Which of the 13 crystals of space group P-3m1 that contain carbon reaches an elastic constant C44 of 97 GPa, within 5 GPa? We answer this by calculating candidates one at a time with PET-OMAD-S in UPET 0.3.1. The table below lists the formation energy of each candidate, taken from earlier calculations.

```
candidate     formation energy (eV/atom)
Si2C                              1.0206
Zr3CN2                           -1.6716
Sc3C2I                           -0.7883
ZrMo3C2N2                        -0.3493
Hf2TiC2N                         -1.3438
SrAl2C2                          -0.1232
Nb4AlRuC2                        -0.4797
Zr3Hf3Al6C10                     -0.6125
HfMoCN                           -0.5958
Nb2VC3                           -0.5623
ZrHf2C3                          -0.9837
Hf2TaC2N                         -1.2929
HfTaC2                           -0.4196
```

Within crystals of space group P-3m1 that contain carbon, earlier results link a higher formation energy to a lower elastic constant C44 in most cases. This relation shapes the choice of candidates.

The first candidate is Si2C, and its elastic constant C44 comes out as 60 GPa.

Too low. We therefore moved to a lower formation energy and took SrAl2C2, with -0.1232 eV/atom. It yields 97 GPa.

With this value inside the tolerance, the search is complete and this crystal is the answer.